Using PBE in SIESTA 5.4.2, I vary the strain along [0001] under uniaxial stress until the minimum direct gap of YAlIn2O6 (R3) is 2.115 eV to within 0.004 eV. Runs are possible at -0.8, 0, +0.8 and +1.6 % and at no other setting.

I started at +1.6 % and got 2.082 eV.

My starting point was already at the end of the range, and the result there was too low. That leaves only one direction to go, so the next run was +0.8 %, which gave 2.112 eV. +0.8 % gives 2.112 eV and meets the target of 2.115 eV. Total: two runs.